**Finding the pressure that gives NiCu2Se3 (P-6m2) a target maximum atomic spin moment**

To find the pressure that brings the maximum atomic spin moment of NiCu2Se3 (P-6m2) to 0.372 μB (within 0.004 μB), I ran a series of PBE calculations with VASP. You can't pick an arbitrary value here. Runs are possible only at 0, 1.5, 3, 4.5 and 6 GPa.

Starting at 0 GPa, the run gives 0.417 μB. Too high on the first try, and that try was already at one end of the range. So the remaining candidates all lie on one side, and the next run uses 1.5 GPa, giving 0.392 μB. A straight line through the last two runs reaches the target at about 2.7 GPa. The nearest available setting is 3 GPa, which gives 0.370 μB. The result is within the tolerance around the target, which ends the search after three runs.